This section determines the share of Nb replaced by Ta that brings the formation energy of Nb4As3P (C2) to -0.6817 eV/atom, to within 0.0060 eV/atom, using PBE as implemented in CP2K. Calculations are available only at the settings 0, 25, 50, 75 and 100 %.

The first run, at 100 %, gives -0.6352 eV/atom.

First run: extreme setting, value too high. Only the settings on one side remain, so 75 % comes next. Result: -0.6683 eV/atom.

The value moved toward the target without reaching it. Continuing in the same direction, a run at 50 % gives -0.7008 eV/atom.

Although the target of -0.6817 eV/atom lies between the results for 50 % and 75 %, which are adjacent settings, neither result is within the tolerance. Of the two, 75 % comes closest, giving -0.6683 eV/atom. Interpolating linearly between them, the target would be reached at about 65 %.